At what biaxial strain in the (0001) plane does the volume per atom of WMoSe2S2 (P-6m2) reach 19.17 Å³ within 0.03 Å³? Runs with PET-MAD-S 1.6+D3(BJ) in UPET settle this. Calculations are available only at -0.75, 0, +0.75 and +1.5 %, so the answer must be chosen from these settings.

The first run, at +1.5 %, gives 19.63 Å³. Because stretching a crystal usually gives it more volume, a value that is too high calls for a move to +0.75 %. That setting gives 19.39 Å³. A linear estimate from the last two results puts the target at about +0.06 %, so the run is made at 0 %, the closest setting available, and gives 19.15 Å³. This meets the target of 19.17 Å³ within the tolerance, and no further runs are needed.